The aim is to find the biaxial strain in the (001) plane at which the density of Pb2SeS (P4/mmm) reaches 8.0 g/cm³, within 0.1 g/cm³. Calculations with PBE in VASP are used to answer this. Calculations are available only at the settings -2.4, -1.2, 0, +1.2 and +2.4 %.

A first calculation at 0 % gives a value of 7.6 g/cm³. It is established that stretching a crystal usually lowers its density. Since the value so far is too low, the search moved to -1.2 %, where the calculation gave 7.8 g/cm³. A straight line fitted to the previous two runs crosses the target at about -2.4 %. The next calculation uses the closest available setting, -2.4 %, and yields 8.0 g/cm³. That result is within the tolerance, and the search is complete after three runs.